### Pressure as a means to set the volume per atom of FeNiPd2 (P2/m)

The target is a volume per atom of 12.757 Å³ ± 0.030 Å³ for FeNiPd2 (P2/m). The required pressure is found from PBEsol runs in VASP. Calculations are available only at 0, 4, 8 and 12 GPa.

Starting at 12 GPa gives 12.325 Å³.
Because pressure lowers the volume per atom, a value that is too low points to 8 GPa. It gives 12.523 Å³.
From a straight line through the last two points, the target lies near 3.3 GPa. The run at 4 GPa, closest to it, yields 12.741 Å³.
This satisfies the tolerance, and the search is complete after three runs.